Among 9 crystals of space group Cmmm that contain carbon, we look for one with a density of states near the Fermi level of 0.32 states/eV per atom within 0.01 states/eV per atom, calculating the density of states near the Fermi level with PBEsol in GPAW for one candidate at a time. The table below collects the mean nearest-neighbour distance of every candidate from earlier calculations.

| candidate | mean nearest-neighbour distance (Å) |
|---|---|
| Zr3TaC4 | 2.2779 |
| Ti4C3 | 2.1046 |
| V4C3 | 2.0107 |
| Zr3VC4 | 2.2296 |
| Mo4C3 | 2.1297 |
| Nb4CN3 | 2.1722 |
| Ta3NbC4 | 2.2162 |
| Zr3NbC4 | 2.2810 |
| W4C3 | 2.1438 |

Earlier results for crystals of space group Cmmm that contain carbon show that those with a larger mean nearest-neighbour distance mostly have a lower density of states near the Fermi level. This guides the choice of candidates.

The first candidate is W4C3, and its density of states near the Fermi level comes out as 0.38 states/eV per atom.

The value exceeds the target, so we move to Ta3NbC4, whose mean nearest-neighbour distance of 2.2162 Å is larger. It gives 0.32 states/eV per atom.

This crystal meets the target of 0.32 states/eV per atom, and the search stops.